**Finding the strain along [0001] under uniaxial stress that gives InAlN2 (P3m1) a set volume per atom**

This section looks at the volume per atom of InAlN2 (P3m1). We look for the strain along [0001] under uniaxial stress where it equals 12.937 Å³, within 0.005 Å³. All runs use PET-MAD-S 1.6 in UPET. Only the following settings are possible for the runs: 0, +0.5, +1 and +1.5 %.

We begin with a run at 0 %. It gives 12.871 Å³.

The result was too low, so the setting had to change. From physics, stretching a crystal usually gives it more volume. This points to +0.5 %, which gave 12.906 Å³.

The last two runs give a linear estimate of about +0.94 %. The nearest available setting is +1 %. It gives 12.940 Å³.

This is within the tolerance, and the search is finished.